I looked for a crystal among 10 crystals with the rock-salt structure with an effective electron mass of 0.320 mₑ, within 0.008 mₑ, calculating the effective electron mass for one candidate at a time with PBEsol in GPAW 26.7.0.

For reference, the candidates and their band gap, known from earlier calculations, are:

```
candidate  band gap (eV)
TlCl               2.013
AgBr               0.479
MgS                2.737
NaCl               5.046
LiCl               6.332
BaSe               1.778
CsF                5.371
NaI                3.620
NaH                3.619
CsI                3.910
```

Earlier results for crystals with the rock-salt structure show that those with a larger band gap mostly have a larger effective electron mass. I used this to guide the choice of the next candidate.

The first candidate is NaH, whose effective electron mass comes out as 0.462 mₑ. To bring the result down, I turned to AgBr, which has a smaller band gap of 0.479 eV. Its result is 0.183 mₑ. Drawing a straight line through the two most recent results gives a band gap of roughly 2.021 eV. I therefore calculated TlCl (2.013 eV), the nearest candidate left, and obtained 0.318 mₑ. That is within the tolerance of the target, and I stopped the search at this crystal.